Sought: a crystal among 9 crystals that contain germanium whose effective hole mass is 0.54 mₑ, within 0.06 mₑ. The effective hole mass is obtained with r2SCAN in the unnamed code, for one candidate at a time. Listed below, for each candidate, is the band gap as obtained in earlier calculations.

```
candidate   structure  band gap (eV)
Si2Ge3Sn        I-4m2            0.4
TiGeP2O            Cc            0.9
GeSe2          P6_222            0.4
TlGeI3           Cmcm            1.9
SiGe2SnO8        C2/m            2.8
HfGeO4         Pmn2_1            2.8
GeSe2           I-42d            2.0
Ti2Pt2SiGe      P-4m2            1.1
In2SiGeO7        Imma            2.3
```

The choice was guided by earlier results for crystals that contain germanium, in which the effective hole mass is mostly larger where the band gap is larger. First, Ti2Pt2SiGe is calculated, giving an effective hole mass of 0.65 mₑ. A crystal with a smaller band gap is required, as the last value is too high. TiGeP2O, whose band gap is 0.9 eV, yields 0.54 mₑ. The target of 0.54 mₑ is matched within the tolerance by this crystal, and the search was closed after two runs.